### Looking through crystals of three elements for a given shear modulus

Among 10 crystals of three elements, I searched for one with a shear modulus of 127 GPa, within 5 GPa. The calculations used PET-MAD-S 1.6 in UPET 0.3.1, one candidate per run.

I looked up the volume per atom for each candidate in earlier calculations. The table below lists them.

| candidate | volume per atom (Å³) |
|---|---|
| TiTa2Si2 (P4/mbm) | 15.29 |
| MgCd2Ag3 (P-3m1) | 18.46 |
| TaNb2C3 (Immm) | 11.28 |
| HfPbO3 (cubic perovskite) | 14.08 |
| Zn3CdTe4 (P3m1) | 30.10 |
| CsSbSe2 (P2/c) | 39.97 |
| TiCu4Ir (F-43m) | 12.46 |
| Cs3KF4 (Pm-3m) | 25.58 |
| Hg4TeS3 (P3m1) | 28.31 |
| GaAg6Sn (Pmm2) | 17.93 |

For crystals of three elements, earlier results link the two properties in opposite directions. Those with a larger volume per atom mostly have a lower shear modulus. I picked candidates on that basis. The first candidate is Hg4TeS3. Its shear modulus comes out as 14 GPa. Too low, so I picked TaNb2C3, whose volume per atom is smaller at 11.28 Å³. Its result is 125 GPa. So this is the crystal that meets 127 GPa.